## Reaching a set in-plane stress in Al4Te2SeS (P3m1) by varying the biaxial strain in the (0001) plane

I looked for the biaxial strain in the (0001) plane at which the in-plane stress of Al4Te2SeS (P3m1) hits 1.43 GPa (tolerance 0.30 GPa), using PBE+D3 in Quantum ESPRESSO 7.5. Runs are only available at -3, -1.5, +1.5 and +3 %.

I started at -1.5 % and got -1.51 GPa. The value is too low, and since more stretching needs more tensile stress, the next run uses +3 %. It gives 2.52 GPa.

Drawing a straight line through the last two results gives about +1.8 %. At +1.5 %, the closest setting, the result is 1.34 GPa. That is within the tolerance, so the search stops here.